## Finding the biaxial strain in the (0001) plane that gives C (P6_3/mmc) a chosen in-plane stress

The target is an in-plane stress of 22.73 GPa for C (P6_3/mmc), within 3.00 GPa, and the variable to adjust is the biaxial strain in the (0001) plane. Each run was a calculation with PBEsol in ABINIT 10.8.3. Because the available runs cover just -2, -1, +1 and +2 %, the question can only be answered to the resolution of these settings.

The search began with a run at −1 %, giving −14.13 GPa. It is known that more stretching needs more tensile stress. As the result up to this point was too low, this pointed towards +1 %, which gave 12.64 GPa. The last two runs, joined by a straight line, point to about +1.8 %. At +2 %, the closest setting to that, the value is 24.25 GPa. As this falls within the tolerance, no further runs were needed.